The task is to find, among 10 films with (100) faces, one with an ionisation energy of 5.455 eV within 0.100 eV. Candidates are calculated one after another using r2SCAN in VASP.

Earlier calculations give the band gap of each candidate, as listed in the table below.

| candidate | crystal structure | film | band gap (eV) |
|---|---|---|---|
| Li2GePbS4(100) | I-42m | 6.5 Å | 2.3 |
| In5Sb2P3(100) | Imm2 | 8.6 Å | 1.4 |
| YClO(100) | P4/nmm | 3.9 Å | 5.6 |
| Ga5As2P3(100) | C2 | 17.5 Å | 1.3 |
| Ga6Sb2AsP3(100) | C2 | 12.3 Å | 1.1 |
| Mg4ZnO5(100) | C2/m | 12.9 Å | 0.6 |
| In3SbAs2(100) | I-4m2 | 4.4 Å | 1.3 |
| SnSiO4(100) | Pmn2_1 | 7.4 Å | 1.1 |
| Li2SO4(100) | P2_1/c | 8.1 Å | 6.7 |
| Ga3In2Sb5(100) | Imm2 | 6.7 Å | 0.4 |

Earlier results for films with (100) faces show that those with a larger band gap mostly have a higher ionisation energy, and we use this to guide the choice. The search begins with Ga5As2P3(100), for which the result is 4.960 eV. The value lies below the target, and the next choice is therefore Li2GePbS4(100), with a larger band gap of 2.3 eV. Its result is 6.568 eV. A linear estimate from the last two results suggests a band gap of about 1.6 eV. Among those left, In5Sb2P3(100) is nearest, with 1.4 eV. Its result is 5.161 eV. After three runs, the search stops without a match. Judging by the results so far and the rule that guided the search, the crystal we want should have a band gap between 1.4 eV and 2.3 eV, but none of the untried candidates falls in that range. The closest result was that of In5Sb2P3(100), at 5.161 eV.